## Search over thickness of a film with (110) faces for a target density of states near the Fermi level of Sn (I4/mmm)

The question addressed is at which thickness of a film with (110) faces the density of states near the Fermi level of Sn (I4/mmm) reaches 0.431 states/eV per atom, within 0.008 states/eV per atom. This is answered by PBE calculations in FLEUR MaX-R8.1. For this question, results can be obtained at 5, 10, 15.1 and 20.1 Å only.

A first run was made at 10 Å, giving 0.519 states/eV per atom.

This value is too high, and from a single run the direction of the correction cannot be told, so a second run was made at 5 Å. It gave 0.427 states/eV per atom. The tolerance is met, so the search is ended here.